# Choosing strain along [0001] under uniaxial stress to set the volume per atom of Al2AsP (P3m1)

At which strain along [0001] under uniaxial stress does the volume per atom of Al2AsP (P3m1) reach 22.09 Å³, within 0.02 Å³? I answer this with PBE calculations in GPAW. I can run calculations only at the following settings: -3, -2, -1 and 0 %.

I start at 0 % and obtain 22.21 Å³. So far the result is too high. Because stretching a crystal usually gives it more volume, the next run used -1 %. It gives 22.08 Å³. That is within the tolerance, so the search ends here.